For Co2NiPtB4 (Pm), the density is to be brought to 10.26 g/cm³, within 0.01 g/cm³, by varying the biaxial strain in the (100) plane. Calculations with r2SCAN in VASP supply the values. Only the settings -1.5, -1, -0.5 and 0 % can be computed.

Run one is made at -0.5 % and gives 10.17 g/cm³. The value so far is too low. Since stretching a crystal usually lowers its density, the next setting is -1.5 %. It gives 10.26 g/cm³. This meets the tolerance. The search is complete.